Setting the lattice parameter b of Al6Cu2Ir (P2/m) through the choice of pressure

Question: at which pressure does the lattice parameter b of Al6Cu2Ir (P2/m) reach 4.07 Å, within 0.01 Å? We answer it with calculations using PET-OMAD-S in UPET. The available settings are 0, 4, 8, 12 and 16 GPa. There are no runs at any other setting.

The first run is at 0 GPa and gives 4.21 Å. We know that pressure usually shortens the lattice parameters. With the current value too high, that points to 8 GPa, and the run there gives 4.11 Å. A straight line through the last two runs reaches the target at about 11.2 GPa. The nearest available setting is 12 GPa, which gives 4.07 Å. This lies within the tolerance of the target, and the search is done.